Pressure as a route to a target density in Sr2TiNbO6 (P4/mmm)

Task: find the pressure that gives Sr2TiNbO6 (P4/mmm) a density of 5.361 g/cm³, within 0.010 g/cm³. The answer comes from MACE-MPA-0 calculations done in MACE. Only 0, 2, 4 and 6 GPa are possible as settings for the runs.

The first run, at 6 GPa, gives 5.439 g/cm³. So far the result is too high. It is known that pressure raises the density. This points to 4 GPa as the next setting, which gives 5.384 g/cm³. The direction was right, but the step was too short. Going further to 2 GPa gives 5.326 g/cm³. No available setting meets the target. The neighbouring settings 2 GPa and 4 GPa give results on either side of 5.361 g/cm³, but both miss the tolerance. Closest is 4 GPa, at 5.384 g/cm³. Linear interpolation puts the target at about 3.2 GPa.

All runs are collected here in the order they were carried out.

\begin{tabular}{lr}
\hline
pressure (GPa) & density (g/cm³) \\
\hline
6 & 5.439 \\
4 & 5.384 \\
2 & 5.326 \\
\hline
\end{tabular}